At which biaxial strain in the (0001) plane does the density of SiGe (P-6m2) reach 4.03 g/cm³, within 0.01 g/cm³? We answer this with r2SCAN calculations in the unnamed code. The available settings are -1.6, -0.8, 0, +0.8 and +1.6 %, and no others can be used for a run.

At 0 %, the starting point, the result is 3.92 g/cm³. The value so far is too low. Since stretching a crystal usually lowers its density, the next run uses -0.8 %, which gives 3.98 g/cm³.

A straight line through the last two runs reaches the target at about -1.47 %. The nearest setting available is -1.6 %, and it gives 4.03 g/cm³. With this, we are within the tolerance of the target, and no further runs are needed.